## Going through films that contain indium to hit a chosen ionisation energy

Which of these 14 films that contain indium has an ionisation energy of 4.1 eV, within 0.1 eV? We find out by calculating ionisation energy for one candidate after another with LDA in GPAW. The geometries come from an earlier relaxation with PBEsol. Earlier calculations give us the band gap for each candidate, listed here:

| candidate | crystal structure | film | band gap (eV) |
|---|---|---|---|
| Al5InO9(0001) | – | 13 Å, In at the surface | 2.026 |
| InN(10-10) | – | 12 Å, In at the surface | 0.281 |
| AlInP2(11-20) | R3m | 6.0 Å | 0.518 |
| Al2Ga2In2Sb3As3(10-10) | – | 7 Å, Sb at the surface | 0.162 |
| In2Tl3I5(110) | – | 15 Å, In at the surface | 0.949 |
| Ga2In2SbAsN2(11-20) | – | 7 Å, Sb at the surface | 0.172 |
| Sc2AlIn3N6(010) | – | 10 Å, N at the surface | 0.415 |
| AlGaInP3(11-20) | P3m1 | 7.9 Å | 1.250 |
| VInC2(11-20) | R3m | 10.2 Å | 0.282 |
| GaInO3(100) | C2/m | 19.1 Å | 1.689 |
| LiInTe2(11-20) | P3m1 | 4.5 Å | 2.031 |
| In2SbAs(010) | Cm | 20.1 Å | 0.270 |
| GaInSbP(11-20) | R3m | 6.4 Å | 0.230 |
| NaInSe2(11-20) | R-3m | 7.9 Å | 1.690 |

So to pick the next candidate, we lean on what earlier results show for films that contain indium: those with a larger band gap mostly have a higher ionisation energy.

1. We start with AlInP2(11-20), and its ionisation energy comes out at 5.5 eV.
2. The value being too high, the search turns to Ga2In2SbAsN2(11-20), which has a smaller band gap (0.172 eV). Its calculated value is 4.6 eV.
3. Too high. Next is Al2Ga2In2Sb3As3(10-10), whose band gap is smaller at 0.162 eV, and it gives 4.1 eV.

So this is the crystal we were looking for.